The target is an ionisation energy of 5.226 eV for ZnTe (zinc blende), within 0.009 eV, and the setting to be found is the thickness of a film with (110) faces. All runs use PBE in VASP. Only the settings 4.4, 6.6, 8.7 and 10.9 Å can be used for the calculations.

The search begins at 10.9 Å. The result is 5.193 eV. The starting setting sat at the edge of what is available, and the value it produced is too low. That leaves only settings on one side. Running 6.6 Å next gives 5.254 eV. The target lies between the results at 6.6 Å and 10.9 Å, so the next run is at 8.7 Å, between them. It gives 5.232 eV. That result is close enough to 5.226 eV, and the search stops.